Worked example: choosing from crystals that contain bromine by mean nearest-neighbour distance

Here we search 9 crystals that contain bromine for a mean nearest-neighbour distance of 2.6371 Å, allowing 0.0400 Å either way. Every calculation is a rev-vdW-DF2 run in VASP 6.6.1, made for one candidate before moving on. We start from the following table, which gives the known mean atomic mass of each candidate.

| candidate | structure | mean atomic mass (u) |
|---|---|---|
| NiIBr | R3m | 88.5 |
| CrNiBr3Cl3 | R3 | 57.1 |
| PdBr2 | R-3m | 88.7 |
| VMnBr2N2 | P-6m2 | 49.0 |
| AlInBrN | R3m | 58.9 |
| Cu2Br2O | Pmmm | 60.6 |
| CdNi2Br6 | C2/m | 78.8 |
| PbBr2 | Cmce | 122.3 |
| PbIBr | P3m1 | 138.0 |

Previous results for crystals that contain bromine suggest that a higher mean atomic mass generally accompanies a larger mean nearest-neighbour distance. The choice of candidate is guided by this. For the first candidate, PbBr2, we obtain a mean nearest-neighbour distance of 3.0503 Å. That is too high, so we turn to a crystal with a lower mean atomic mass: PdBr2, whose mean atomic mass is 88.7 u. It gives 2.6463 Å. That matches the target of 2.6371 Å, so this crystal is the one sought.